Screening crystals that contain oxygen for a chosen value of minimum direct gap

Using r2SCAN+D3(BJ) in VASP 6.6.1, we calculate the minimum direct gap of 13 crystals that contain oxygen one at a time until one reaches 4.2 eV, within 0.2 eV. The geometries were taken from an earlier relaxation with PBEsol, a method different from the one used here. For each candidate, the mean atomic mass is known in advance, as the following table shows.

| candidate | mean atomic mass (u) |
|---|---|
| Al2O3 (C2/c) | 20 |
| Li2O (Pn-3m) | 10 |
| Bi2TeCl2O (P-4m2) | 105 |
| ZnAl4CdO8 (Cm) | 30 |
| Zn3CdO4 (P3m1) | 47 |
| MgZnCdO3 (Cm) | 42 |
| SiGe3O8 (R-3) | 31 |
| SiO2 (P6_222) | 20 |
| Ge2CO6 (C222) | 28 |
| KSbO3 (R-3) | 42 |
| GaInCdO4 (R3m) | 52 |
| Bi2SO2 (I4/mmm) | 96 |
| MgO (wurtzite) | 20 |

Since earlier results for crystals that contain oxygen show that a higher mean atomic mass mostly comes with a smaller minimum direct gap, we choose the next candidate with this in mind.

1. MgZnCdO3 is calculated first, and its minimum direct gap is 1.3 eV.
2. Since the result is below the target, we turn to a crystal with a lower mean atomic mass, namely Al2O3 (20 u). It gives 5.4 eV.
3. Drawing a straight line through the last two results, we expect the target near a mean atomic mass of 26 u. The closest remaining candidate is Ge2CO6 (28 u), which yields 4.2 eV.

This is the crystal we were looking for, so the search ends here after three runs.